## Change in volume per atom screening across bismuth-doped crystals

The aim is to find, among 8 bismuth-doped crystals, one with a change in volume per atom of 0.54 % (tolerance 0.10 %). Each candidate is calculated in turn with PBE+D3(BJ) in VASP.

The distance to the site's neighbours of each candidate is known from earlier calculations:

| candidate | crystal structure | defect | mean distance to neighbours (Å) |
|---|---|---|---|
| NiPS3 | C2/m | Bi-doped, cell of 30 atoms | 2.696 |
| Mo4Te3Se5 | P3m1 | Bi-doped, cell of 36 atoms | 2.888 |
| TiPtTe3S | Pm | Bi-doped, cell of 24 atoms | 2.848 |
| NbMo3S8 | Pmm2 | Bi-doped, cell of 24 atoms | 2.638 |
| CdH2O2 | P-3m1 | Bi-doped, cell of 45 atoms | 2.392 |
| ReMoTe2S2 | P3m1 | Bi-doped, cell of 24 atoms | 2.911 |
| WMoSeS3 | P3m1 | Bi-doped, cell of 24 atoms | 2.870 |
| HfSeS | P3m1 | Bi-doped, cell of 45 atoms | 2.858 |

In bismuth-doped crystals, the distance to the site's neighbours and change in volume per atom have mostly moved in opposite directions in earlier results: a larger distance to the site's neighbours, a smaller change in volume per atom. That is used to pick the next candidate.

1. I started with Bi-doped WMoSeS3. Result: 2.05 %.
2. Too high, so next a crystal with a larger distance to the site's neighbours: Bi-doped ReMoTe2S2 (2.911 Å), which gives 0.52 %.

This crystal meets the target within the tolerance. Total: two runs.